# Selecting a crystal from crystals that contain gallium by its elastic constant C11

Which of 10 crystals that contain gallium has an elastic constant C11 of 293 GPa, within 7 GPa? I calculate the elastic constant C11 with SevenNet-0 in SevenNet 0.13.0, one candidate at a time. The table gives the formation energy of each candidate, taken from earlier calculations.

```
candidate	formation energy (eV/atom)
LiGa2Au (Heusler)	-0.34
AlGaIn3P5 (R3m)	-0.32
GaIn2BiS6 (R3)	-0.44
ScGa2InO6 (P-3m1)	-2.24
LiGa2Ni (Heusler)	-0.39
AlGaO3 (R3m)	-2.42
Al3GaIn2P6 (P31m)	-0.46
Ga2Cd3O6 (R3m)	-1.31
ScGaO3 (cubic perovskite)	-1.51
Ga2SeO2 (I4/mmm)	-1.11
```

Earlier results for crystals that contain gallium show that those with a higher formation energy mostly have a smaller value of elastic constant C11. I use this to choose the next candidate.

The first candidate is Ga2SeO2, with an elastic constant C11 of 190 GPa. That is too low, so I take a crystal with a lower formation energy next: ScGa2InO6, whose formation energy is -2.24 eV/atom. It gives 253 GPa. Since this falls short, the next candidate should have a lower formation energy. I choose AlGaO3, at -2.42 eV/atom, and get 298 GPa. This crystal meets the target, and I end the search.